**Finding the pressure for a set mean nearest-neighbour distance in SiC (zinc blende)**

Runs with PBE in Quantum ESPRESSO 7.5 determine the pressure at which SiC (zinc blende) has a mean nearest-neighbour distance of 1.8895 Å, within 0.0010 Å. Runs are possible at 0, 2.5, 5, 7.5 and 10 GPa only.

Starting at 0 GPa, the calculation gives 1.8963 Å. The value so far is too high. Since pressure usually brings the atoms closer together, the search moves to 2.5 GPa, which gives 1.8890 Å. This result is close enough to 1.8895 Å, and the search ends after two runs.